A target bulk modulus among crystals of space group P3m1 that contain sulfur

Among 13 crystals of space group P3m1 that contain sulfur, the task is to identify a crystal whose bulk modulus equals 56.13 GPa within 2.00 GPa. Each candidate in turn is calculated with PBEsol in VASP. For each candidate, the mean nearest-neighbour distance is already known from earlier calculations. These values are listed below.

| candidate | mean nearest-neighbour distance (Å) |
|---|---|
| MgCd2TeS2 | 2.560 |
| SrHfS3 | 2.614 |
| Sc2CS | 2.195 |
| Be3HgSe2S2 | 2.179 |
| Zn2Cd2SeS3 | 2.407 |
| LuCuS2 | 2.362 |
| Zn3Te2S | 2.472 |
| ScCuS2 | 2.324 |
| Zn6TeS5 | 2.339 |
| Mg6TeSe3S2 | 2.526 |
| MgBeCdS3 | 2.286 |
| MgCdS2 | 2.470 |
| Mg2SeS | 2.487 |

Among crystals of space group P3m1 that contain sulfur, earlier results show that those with a larger mean nearest-neighbour distance mostly have a lower bulk modulus. This trend guided the choice of candidates.

As a starting point, Sc2CS is calculated, giving a bulk modulus of 83.37 GPa.

As this is above the target, the next candidate is Zn2Cd2SeS3, whose mean nearest-neighbour distance of 2.407 Å is larger. Its calculation yields 64.21 GPa.

A linear estimate from the two most recent results places the target near a mean nearest-neighbour distance of 2.496 Å. Among the crystals left, Mg2SeS, with 2.487 Å, is closest and yields 52.68 GPa.

By a linear estimate from the last two runs, the target lies at a mean nearest-neighbour distance of about 2.463 Å. The calculation for the nearest remaining candidate, MgCdS2 with 2.470 Å, gives 59.68 GPa.

This is too high, so a crystal with a larger mean nearest-neighbour distance is tried next: Zn3Te2S, whose mean nearest-neighbour distance is 2.472 Å. It gives 55.98 GPa.

This crystal therefore meets the target of 56.13 GPa, and no further candidates need to be examined.